Which of 10 crystals of the Cu3Au type that contain iridium has a Fermi velocity of 2.97 ×10⁵ m/s, within 0.10 ×10⁵ m/s? The Fermi velocity is calculated for one candidate at a time with PBEsol in GPAW. Values of the volume per atom from earlier calculations are given for each candidate in the table below.

```
candidate  volume per atom (Å³)
AlIr3                    13.943
Ir3Mo                    14.216
Al3Ir                    14.245
CrIr3                    13.460
ZrIr3                    15.165
Ir3W                     14.321
GaIr3                    14.109
TaIr3                    14.636
Co3Ir                    11.306
VIr3                     13.663
```

For crystals of the Cu3Au type that contain iridium, earlier calculations indicate that the Fermi velocity is mostly higher where the volume per atom is larger. The selection of candidates follows this trend.

For ZrIr3, the first candidate, the Fermi velocity comes out at 5.24 ×10⁵ m/s. The result exceeds the target. The next candidate is therefore GaIr3, whose volume per atom is smaller at 14.109 Å³, and it yields 3.03 ×10⁵ m/s. As the value meets the target of 2.97 ×10⁵ m/s within the tolerance, the search ends with this crystal.